## Crystals of two elements screened for a given phonon-limited resistivity at 300 K

Among 10 crystals of two elements, one with a phonon-limited resistivity at 300 K of 15.15 μΩ cm ± 1.00 μΩ cm is to be found. PBEsol calculations in the unnamed code are made for one candidate at a time.

Values of Drude plasma energy, known for each candidate from previous calculations, are summarised in the following table.

```
candidate    structure  Drude plasma energy (eV)
YSn3        Cu3Au type                       7.5
CuPt              R-3m                       7.1
InSe         rock salt                       6.8
Pt3Mo           I4/mmm                       5.3
PtSn         NiAs type                       7.3
W2Mo            I4/mmm                       7.9
LuAl2      cubic Laves                       4.2
ZrAs         NiAs type                       3.8
ScSi              Cmcm                       3.9
Al2Ni           P2_1/m                       4.8
```

For crystals of two elements, earlier results indicate that the phonon-limited resistivity at 300 K is mostly lower when the Drude plasma energy is higher. This trend was applied when selecting candidates.

First, ZrAs is tried, giving 36.57 μΩ cm. Too high a value is found, so the search moves to a higher Drude plasma energy. For CuPt, with 7.1 eV, 3.17 μΩ cm is obtained. Since the value is too low, a lower Drude plasma energy is looked for. Pt3Mo (5.3 eV) is chosen and gives 13.70 μΩ cm. Following a straight line through the last two results, a Drude plasma energy of about 5.1 eV should fit. Al2Ni, with 4.8 eV, is the nearest remaining and gives 20.39 μΩ cm. Search outcome: no match. According to the guiding rule and the values computed so far, the wanted crystal should have a Drude plasma energy in the range 4.8 eV to 5.3 eV. No candidate left untested falls within this range. The closest value, 13.70 μΩ cm, was given by Pt3Mo.